We searched 15 sheets that contain tin for a minimum direct gap of 1.0 eV within 0.1 eV, running r2SCAN in GPAW on one candidate at a time. Values of mean nearest-neighbour distance for all candidates were already available from earlier calculations:

```
candidate  mean nearest-neighbour distance (Å)
Pt2SnS6                                 2.4075
TiSn3S8                                 2.5189
SnBi2Te4                                3.1021
PtSnTe4                                 2.7405
HfSn3S8                                 2.5611
PtSnSe3S                                2.4984
PtSn3S8                                 2.4726
ZnSnO2                                  2.0129
SnPbTeSe                                2.8344
HgSnTeSe                                2.6961
ZnSnS2                                  2.4207
ZrHfSn2S8                               2.5419
Pt2SnSe6                                2.5320
SnO2                                    2.0862
ZnSnTe2                                 2.7130
```

For sheets that contain tin, a larger mean nearest-neighbour distance had mostly come with a smaller minimum direct gap in earlier results, so the search followed that trend. For the first candidate, ZnSnS2, the minimum direct gap came out as 2.3 eV. Since the result was too high, we chose SnPbTeSe, with a larger mean nearest-neighbour distance of 2.8344 Å. It gave 1.1 eV. This crystal was the one sought, which ended the search.